Target for this search: a volume per atom of 10.5 Å³ for ZnCdSi2O6 (R3), within 0.1 Å³, set by choosing the biaxial strain in the (0001) plane. The runs are done with PBEsol in VASP. The available settings are 0, +1.5, +3 and +4.5 %, and runs at settings in between are not possible.

The search begins at 0 %, which gives 9.8 Å³. At present the value is too low. Physics tells us that stretching a crystal usually gives it more volume, so +3 % comes next. Its result is 10.2 Å³.

The linear estimate through the last two points is about +5.3 %. At +4.5 %, the nearest setting available, the result is 10.4 Å³. With this result inside the tolerance, no further runs are needed.

In the table that follows, each run described so far is listed in the order in which it was made.

| strain (%) | volume per atom (Å³) |
|---|---|
| 0 | 9.8 |
| 3 | 10.2 |
| 4.5 | 10.4 |